### Which strain along [010] under uniaxial stress gives Al2Ge4O11 (P-1) the effective hole mass we want

What strain along [010] under uniaxial stress puts the effective hole mass of Al2Ge4O11 (P-1) at 3.259 mₑ? Within 0.004 mₑ is good enough. We try settings one by one with rev-vdW-DF2 in VASP 6.6.1. We can't pick any setting we like. We can run at -1, -0.5, 0, +0.5 and +1 %, and only there.

At -1 %, the result is 3.173 mₑ. That's our starting point. The first run used the extreme setting. Its value came out too low. That leaves one direction. We try 0 % and get 3.216 mₑ.

Put a straight line through those two points. The target sits at roughly +1.00 %. We run +1 %, the nearest setting, and get 3.258 mₑ. That is close enough to 3.259 mₑ. The search is done after three runs.